# Finding the biaxial strain in the (001) plane that gives Si3Ge5Sn2 (I-4m2) a chosen density

MACE-MPA-0 calculations in MACE are used to find the biaxial strain in the (001) plane at which the density of Si3Ge5Sn2 (I-4m2) equals 4.777 g/cm³ to within 0.009 g/cm³. Runs are available at -2.4, -1.2, 0, +1.2 and +2.4 % and at no other settings.

The first run, at 0 %, gives 4.677 g/cm³.

The value obtained so far is too low. Since stretching a crystal usually lowers its density, the next run uses −1.2 %, which gives 4.724 g/cm³.

The linear estimate from the last two runs is about −2.6 %. The nearest setting we can use is −2.4 %, and it gives 4.772 g/cm³.

The result is close enough to the target of 4.777 g/cm³, and no further runs are needed.